**Setting the lattice parameter c of Sn3PbS4 (R-3m) by adjusting the pressure**

This section determines the pressure for which Sn3PbS4 (R-3m) attains a lattice parameter c of 39.591 Å, to within 0.060 Å, using r2SCAN calculations in VASP. For this question, the available settings are 0, 1.5, 3, 4.5 and 6 GPa. Runs at any setting in between cannot be made.

As a starting point, a run at 0 GPa yields 40.445 Å. So far the value is too high. Since pressure usually shortens the lattice parameters, the next setting should lie on the side that corrects this, and 3 GPa was chosen. It gave 39.844 Å. A linear estimate from the last two points puts the target at roughly 4.3 GPa. The next run is therefore made at 4.5 GPa, the nearest available setting, and gives 39.585 Å. With this result the target of 39.591 Å is met within the tolerance, and the search ends.